# Selecting from films that contain copper by their surface energies

Among 10 films that contain copper, we look for one whose surface energy comes to 1.8 J/m², allowing 0.1 J/m². The surface energy is obtained with EAM in LAMMPS 22 Jul 2025, candidate by candidate. For every candidate the mean nearest-neighbour distance is already known from earlier calculations. The table below collects these values.

| candidate | crystal structure | film | mean nearest-neighbour distance (Å) |
|---|---|---|---|
| Cu3AgPt2(010) | Amm2 | 5.5 Å | 2.54 |
| TiCu2(001) | Cmcm | 10.9 Å | 2.57 |
| Al2CuAg2(010) | Immm | 7.8 Å | 2.76 |
| Zr2Cu(110) | I4/mmm | 6.8 Å | 2.79 |
| Al3Cu3Ag(11-20) | R3m | 6.9 Å | 2.61 |
| Cu3Pt2(10-11) | R-3m | 6.9 Å | 2.52 |
| Al2CuAg(100) | Imm2 | 4.4 Å | 2.66 |
| CoCu2(001) | I4/mmm | 11.0 Å | 2.52 |
| CoCu4(100) | C2/m | 11.0 Å | 2.50 |
| Ni2Cu3(001) | C2/m | 10.6 Å | 2.48 |

Within films that contain copper, earlier results show the surface energy mostly falling as the mean nearest-neighbour distance rises, so that a larger mean nearest-neighbour distance points to a lower surface energy. This guides the selection. We begin with Al2CuAg2(010), which gives 1.1 J/m². With the last value too low, Al3Cu3Ag(11-20) is taken next, as its mean nearest-neighbour distance (2.61 Å) is smaller. The calculation yields 1.3 J/m². Being too low, the value points to a smaller mean nearest-neighbour distance. Accordingly, CoCu4(100) (2.50 Å) is calculated next, giving 1.8 J/m². With this result inside the tolerance, the search among the crystals stops here.